The question addressed was which of 13 crystals of space group P-6m2 that contain selenium attains a formation energy of −0.53 eV/atom, within 0.02 eV/atom. The formation energy was calculated successively for single candidates, using rVV10 with the unnamed plane-wave code.

The mean nearest-neighbour distance of each candidate is known from earlier calculations and is listed below.

| candidate | mean nearest-neighbour distance (Å) |
|---|---|
| FeSbSe2S2 | 2.603 |
| CdGeSe2 | 2.652 |
| W2Te3Se | 2.722 |
| CdPbSe2 | 2.753 |
| TaCoTe2Se2 | 2.614 |
| MoSe2 | 2.569 |
| NbW3Se8 | 2.589 |
| HgGeSe2 | 2.660 |
| MoSeS | 2.503 |
| TaFeSe2S2 | 2.468 |
| CdSnSe2 | 2.722 |
| MgGeSe2 | 2.595 |
| KGaSeS | 2.760 |

For crystals of space group P-6m2 that contain selenium, it was found earlier that the formation energy is mostly higher where the mean nearest-neighbour distance is larger. This trend is used in selecting candidates.

1. The first candidate was TaFeSe2S2, for which a formation energy of −0.67 eV/atom was obtained.
2. The value falls short of the target. Accordingly, MoSeS, whose mean nearest-neighbour distance is larger at 2.503 Å, was calculated next and yielded −0.77 eV/atom.
3. The result for MoSeS moved away from the target, contrary to the rule of thumb. The mean nearest-neighbour distance is therefore not the only factor, and the search was continued. Since the last result was too low, a candidate with a larger mean nearest-neighbour distance was taken. For NbW3Se8 (2.589 Å), −0.54 eV/atom was obtained.

This crystal is therefore the one that was sought, and the search is ended.